## The shortest interatomic distance of Ge (I4/mmm) as a function of biaxial strain in the plane normal to [001]

At which biaxial strain in the plane normal to [001] does the shortest interatomic distance of Ge (I4/mmm) reach 2.489 Å, within 0.001 Å? This is answered here by calculations with PBE in the unnamed plane-wave code. For reference, the available settings are -4.77, -2.6, -0.75, -0.14, 0, +0.26, +1.76, +1.83 and +3.74 %, and no others.

Starting at 0 %, the calculation gives 2.486 Å. It is known that stretching a crystal usually moves its atoms apart. With the current value too low, the next setting to try is +0.26 %, which yields 2.489 Å. The result meets the target within the tolerance, which ends the search after two runs.